To find the biaxial strain in the (001) plane at which ZnS (zinc blende) has a band gap of 3.045 eV within 0.010 eV, runs at several settings are calculated with HSE06@PBE in GPAW. The crystal structures had been relaxed with PBE before these calculations. Calculations are available only at -1.5, 0, +1.5 and +3 %.

The first run, at 0 %, gives 3.182 eV. The value is too high, and a single run does not tell which direction to take, so a second run follows at -1.5 %, giving 3.201 eV. Since the value moved away from the target, a run on the other side is made at +1.5 %. It yields 3.043 eV. That is within the tolerance: +1.5 % gives 3.043 eV. In all, three runs were needed. Between the runs, a value of exactly 3.045 eV would lie at roughly +1.48 %.

For reference, the runs are summarized below in the order in which they were performed.

| strain (%) | band gap (eV) |
|---|---|
| 0 | 3.182 |
| -1.5 | 3.201 |
| 1.5 | 3.043 |